The question is which pressure brings the lattice parameter a of Ta2C (CdI2 type) to 3.0717 Å, within 0.0020 Å. Calculations with PET-OMAD-S in UPET 0.3.1 answer it. The available settings are 0, 3, 6 and 9 GPa. No others can be run.

The first run, at 0 GPa, gives 3.0988 Å.

The value so far is too high. It is known that pressure usually shortens the lattice parameters. This points to 6 GPa. The run there gave 3.0727 Å. This is within the tolerance. The search ends.